I searched for the biaxial strain in its plane at which the mean nearest-neighbour distance of NiO (single layer) comes to 1.900 Å, with a tolerance of 0.003 Å, running PBEsol in VASP. My runs are limited to -1.5, -0.75, 0, +0.75 and +1.5 %, with nothing in between.

At 0 % the first calculation gives 1.886 Å.

So far the value is too low. We know that stretching a crystal usually moves its atoms apart, so the next setting I tried was +0.75 %. It gave 1.901 Å. That falls inside the tolerance, and the search took two runs in total.